I wanted to find the biaxial strain in the (0001) plane at which ZnSiN2 (R-3m) had a mean nearest-neighbour distance of 1.9538 Å, to within 0.0020 Å, and ran PBEsol calculations in SIESTA 5.4.2 to find it. The calculations could only be run at -3, -2, -1 and 0 %.

Starting at 0 %, I got 1.9868 Å.
The result so far was too high, and stretching a crystal usually moves its atoms apart. That pointed to -2 % as the next setting, which gave 1.9647 Å.
A straight line through the last two runs reached the target at about -3.0 %. The nearest available setting was -3 %, which gave 1.9538 Å.
Since that was close enough to 1.9538 Å, no further runs were needed.